The task is to find, among 12 crystals of space group Pm, a crystal whose transverse speed of sound is 2.979 km/s, with a tolerance of 0.080 km/s. Each candidate is calculated in turn using PET-MAD-S 1.6 in UPET 0.3.1. Each candidate's mean nearest-neighbour distance, known from earlier work of this kind, is given in the table that follows.

| candidate | mean nearest-neighbour distance (Å) |
|---|---|
| Al3InAs2N2 | 2.05 |
| Cd3Sn2PbS6 | 2.72 |
| Pd4SiGe3 | 2.48 |
| ZrNb3Si4 | 2.51 |
| Si6Ge3Sn7 | 2.53 |
| Y2Sc3Al2InN8 | 2.22 |
| PdPtIr2Si4 | 2.40 |
| Zn8Te5Se2S | 2.50 |
| Ga3In3Sb5P | 2.63 |
| Mg6TeSe3S2 | 2.53 |
| ZrHfTaSi | 2.69 |
| TaSbO5 | 1.92 |

Earlier results for crystals of space group Pm show that those with a larger mean nearest-neighbour distance mostly have a lower transverse speed of sound. This guides the choice of the next candidate. Starting with Cd3Sn2PbS6, we obtain a transverse speed of sound of 2.014 km/s. As the result lies below the target, the next choice is PdPtIr2Si4, with a smaller mean nearest-neighbour distance of 2.40 Å. It gives 2.983 km/s. Since this agrees with 2.979 km/s, the crystal sought has been found, after two runs.